Using PBEsol in VASP, we look for the share of Cd replaced by Zn at which the lattice parameter a of CdTe (zinc blende) equals 6.27 Å to within 0.02 Å. For this question the available settings are 0, 25, 50, 75 and 100 %. Intermediate values cannot be run.

A first run at 0 % yields 6.49 Å. Because the first run already sat at the end of the range and came out too high, every remaining setting lies on one side of it. We therefore continued with 25 % and obtained 6.39 Å. A straight line through the last two runs reaches the target at about 55 %. The nearest available setting is 50 %, which gives 6.28 Å. With this result inside the tolerance, the search is complete. It took three runs in total.